Let us find, among 12 crystals that contain lithium, one whose volume per atom is 16.712 Å³ within 0.500 Å³. We calculate the candidates one by one with rSCAN in VASP 6.6.1. To guide the choice, we use the mean atomic mass, which is known for all candidates:

| candidate | structure | mean atomic mass (u) |
|---|---|---|
| LiGaS2 | I-42d | 35.20 |
| Li2MgC2O6 | R-3 | 14.38 |
| Li5NCl2 | R-3m | 14.95 |
| LiAl2Rh | Heusler | 40.95 |
| Li2Cd4AuPt | R3m | 106.95 |
| LiNbO3 | R3c | 29.57 |
| LiGa2Rh | Heusler | 62.32 |
| Li2GaRh | F-43m | 46.63 |
| Li2AlGaO4 | C2/m | 21.82 |
| LiHg2Si2 | P4/mbm | 92.86 |
| LiIn2Rh | Heusler | 84.87 |
| LiC6 | P6/mmm | 11.29 |

For crystals that contain lithium, earlier results show the mean atomic mass and the volume per atom mostly rising together, so a higher mean atomic mass suggests a larger volume per atom. That guides our choice.

Our first calculation is for LiAl2Rh, and it gives a volume per atom of 13.421 Å³.

Since the result is too low, LiGa2Rh comes next. Its mean atomic mass of 62.32 u is higher. The calculation gives 13.518 Å³.

Being below the target, the result points to a higher mean atomic mass. For LiIn2Rh (mean atomic mass 84.87 u), the calculation gave 16.936 Å³.

This crystal meets the target, and we have found it after three runs.